The task is to find which of 10 crystals that contain tellurium has a Young's modulus of 34.82 GPa, give or take 0.70 GPa. Each candidate is calculated in turn with PET-OMat-S+D3(BJ), using UPET 0.3.1.

The table below gives the volume per atom for each candidate, taken from earlier calculations.

\begin{tabular}{lrr}
\hline
candidate & structure & volume per atom (Å³) \\
\hline
BiSb3Te3Se3 & Pm & 29.50 \\
HgCdTe2 & R3m & 34.97 \\
CaTe2 & Pa-3 & 34.70 \\
Bi4AsTe4Br & C2/m & 32.00 \\
BiSb3Te6 & Pm & 32.45 \\
GaIn3Te4 & P3m1 & 33.72 \\
W2TeSe3 & P2\_1/m & 21.30 \\
Sb4Te5Se & C2/m & 30.82 \\
Ga2In4TeSe5 & Cm & 28.57 \\
Sb2Te3 & R-3m & 31.93 \\
\hline
\end{tabular}

Previous results for crystals that contain tellurium point to a pattern. Those with a larger volume per atom tend to have a lower Young's modulus, and this pattern steers the search.

Starting with HgCdTe2, we find a Young's modulus of 32.22 GPa.

Since the value falls short, the search moves to CaTe2, whose volume per atom of 34.70 Å³ is smaller. It gives 27.40 GPa.

Against expectation, the result for CaTe2 is further from the target than before. The volume per atom is only part of the story, and the search proceeds. Since the value falls short, the search moves to Bi4AsTe4Br, whose volume per atom of 32.00 Å³ is smaller. It gives 46.45 GPa.

Following a straight line through the latest pair of results gives a volume per atom of about 33.65 Å³. At 33.72 Å³, GaIn3Te4 is the closest candidate left, and it gives 34.46 GPa.

That result lies within the tolerance, which makes this crystal the one being sought. The search ends after four runs.